# Finding a crystal with a chosen mean nearest-neighbour distance among crystals that contain titanium

Which of 8 crystals that contain titanium has a mean nearest-neighbour distance of 2.194 Å, within 0.020 Å? We calculate the mean nearest-neighbour distance for one candidate at a time. Each run uses PET-OMAD-S in UPET.

For all candidates, the mean atomic mass is known in advance. It is listed below.

| candidate | mean atomic mass (u) |
|---|---|
| TiSn (WC type) | 83.29 |
| HfTi2TaSi4 (Pm) | 70.94 |
| TiH2 (fluorite) | 16.63 |
| ZrTiN2 (R-3m) | 41.78 |
| TiPt6Si2 (P-62m) | 141.61 |
| HfTiGe2 (Amm2) | 92.90 |
| TiC (zinc blende) | 29.94 |
| HfTi3AlN3 (P-6m2) | 48.89 |

We know something about crystals that contain titanium from earlier results. Their mean atomic mass and mean nearest-neighbour distance mostly rise together. So a candidate with a higher mean atomic mass likely has a larger mean nearest-neighbour distance. TiC is calculated first. Its mean nearest-neighbour distance is 2.029 Å. The last result is too low. We therefore try ZrTiN2, whose mean atomic mass of 41.78 u is higher. This gives 2.167 Å. A linear estimate from the last two results points to a mean atomic mass near 44.10 u. The closest remaining candidate is HfTi3AlN3 (48.89 u). The result is 2.197 Å. The tolerance is met. We have found the crystal we were looking for.